## Finding the biaxial strain in the (0001) plane that gives FeRuBi2O6 (R3) the wanted density

We look for the biaxial strain in the (0001) plane that gives FeRuBi2O6 (R3) a density of 8.797 g/cm³, within 0.010 g/cm³, using PBE calculations in VASP 6.6.1. Runs can only be set up at the following settings: -4.5, -3, -1.5 and 0 %.

The first run, at 0 %, gives 8.682 g/cm³. So far the result is too low, and it is known that stretching a crystal usually lowers its density. The search therefore continues with -1.5 % and obtains 8.743 g/cm³.

A straight line through the last two runs reaches the target at about -2.8 %. The nearest available setting is -3 %, which gives 8.801 g/cm³. With this, the result is within the tolerance and we stop after three runs.

For reference, here are the runs just described, listed in the order in which they were done.

```
strain (%)  density (g/cm³)
0                     8.682
-1.5                  8.743
-3                    8.801
```